Which of these 14 crystals that contain gallium has an elastic constant C12 of 109 GPa, within 5 GPa? To answer that, the candidates were calculated one at a time with SevenNet-0 in SevenNet.

Here is the formation energy of each candidate, taken from earlier calculations:

```
candidate            formation energy (eV/atom)
Al3GaCd4As4S4 (R3m)                     -0.5729
YGaIn2O6 (R3)                           -2.1246
Ga2Ni2N (P4/mmm)                         0.0501
YAl2GaO6 (R3)                           -2.7991
ScAl4GaN6 (P3m1)                        -1.2957
YGa2InN4 (P-42m)                        -0.5011
Sc2GaInO6 (R3)                          -2.6191
AlGa3Cd4As4S4 (R3m)                     -0.5121
AlGaIn2S6 (P-6m2)                       -0.6160
GaIn2As2P (I-4m2)                       -0.2592
GaCo3Cu4 (P3m1)                          0.0816
Ga5InAs6 (R3)                           -0.3192
Mg3GaN (Pm-3m)                          -0.3881
Sc2GaInO6 (P-6m2)                       -2.5782
```

The choice is guided by earlier results for crystals that contain gallium: in those, a higher formation energy mostly came with a lower elastic constant C12. The search begins with GaIn2As2P. Its elastic constant C12 is 31 GPa. That is too low, so the next candidate should have a lower formation energy: ScAl4GaN6, with a formation energy of -1.2957 eV/atom. It gives 135 GPa. That is too high, so the next candidate should have a higher formation energy: Al3GaCd4As4S4, with a formation energy of -0.5729 eV/atom. It gives 36 GPa. The value is too low. Going to a lower formation energy leads to AlGaIn2S6 at -0.6160 eV/atom, which gives 72 GPa. So the search ends here with no hit. It is worth seeing how that conclusion is reached. The results and the guiding rule together say the wanted crystal should have a formation energy between -1.2957 eV/atom and -0.6160 eV/atom, and when I checked the candidates we had not run yet, none of them fell between those values. The closest result was ScAl4GaN6's, at 135 GPa.